Using r2SCAN in VASP 6.6.1, I look for the strain along [001] under uniaxial stress at which the band gap of BaSrTi2O6 (Pmm2) equals 2.55 eV, within 0.01 eV. Runs are available at 0, +0.8, +1.6 and +2.4 % and at no other setting.

Starting at 0 %, I obtain 2.39 eV. Too low on the first run, at a setting that cannot be pushed further: so the remaining candidates all lie on one side. The next run uses +1.6 % and gives 2.49 eV.

I fit a straight line to the last two runs and read off about +2.56 %. The run at +2.4 %, the nearest available setting, gives 2.55 eV. Close enough: the search finishes here, after three runs in total.

I summarize the runs described so far in this table, keeping the order in which they were done.

```json
[
  {"strain (%)": 0, "band gap (eV)": 2.39},
  {"strain (%)": 1.6, "band gap (eV)": 2.49},
  {"strain (%)": 2.4, "band gap (eV)": 2.55}
]
```